Searching crystals that contain antimony for a target elastic constant C12

Search over 11 crystals that contain antimony for an elastic constant C12 of 27.1 GPa within 3.0 GPa. Method: r2SCAN in the unnamed plane-wave code, one candidate per run.

Volume per atom for each candidate, from earlier calculations:

```
candidate,volume per atom (Å³)
AlIn3Sb3N (P3m1),28.5
In2CuSbSe2 (I-4m2),28.0
InCu2Sb (P-6m2),18.7
AgPdSnSb (P3m1),22.1
ScSb (rock salt),25.5
Ge3Sb4 (Fd-3m),28.5
PtSb (NiAs type),20.9
GaBSb2 (P3m1),23.2
Ba2GaSbO6 (P4/mmm),13.3
Y3Sc2InSb6 (P3m1),28.2
BaSr2CaSb2O (I4mm),31.3
```

Earlier results for crystals that contain antimony show that those with a larger volume per atom mostly have a lower elastic constant C12. This guides the choice. First: GaBSb2, giving 39.5 GPa. The result is too high. ScSb, with the larger volume per atom of 25.5 Å³, follows and gives 25.8 GPa. This crystal is therefore the answer, found after two runs.